For TaCr2WP4 (Amm2), the lattice parameter b depends on the pressure. The aim is a lattice parameter b of 6.2310 Å, within 0.0020 Å. We calculate it with PBEsol in VASP. Only the settings 0, 3, 6 and 9 GPa can be computed. Values between them are not available.

At 0 GPa, the starting point, the value is 6.2568 Å.

So far the result is too high. It is known that pressure usually shortens the lattice parameters. The search therefore moves to 6 GPa. The value there is 6.2306 Å. This lies within the tolerance of the target, so the search ends.